**Crystals of space group P6_3/mmc that contain phosphorus: search for a set minimum direct gap**

Among 8 crystals of space group P6_3/mmc that contain phosphorus, a crystal with a minimum direct gap of 0.69 eV, within 0.06 eV, was sought. Candidates were calculated one after another with r2SCAN in VASP 6.6.1.

Earlier calculations had already given the volume per atom of every candidate. These values were as follows.

\begin{tabular}{lr}
\hline
candidate & volume per atom (Å³) \\
\hline
Na3P & 22.944 \\
SrGa2P2 & 22.389 \\
CaGa2P2 & 20.947 \\
KZnP & 24.172 \\
SrAl2P2 & 22.772 \\
Li3P & 14.509 \\
NaBeP & 16.981 \\
K3P & 35.009 \\
\hline
\end{tabular}

Earlier results for crystals of space group P6_3/mmc that contain phosphorus had shown that those with a larger volume per atom mostly had a smaller minimum direct gap. This guided the choice of candidates.

The first candidate was NaBeP, with a minimum direct gap of 2.32 eV.

Since the value was above the target, the search moved to a larger volume per atom with K3P, at 35.009 Å³, which gave 0.70 eV.

This crystal was the one sought, and no further candidates were examined.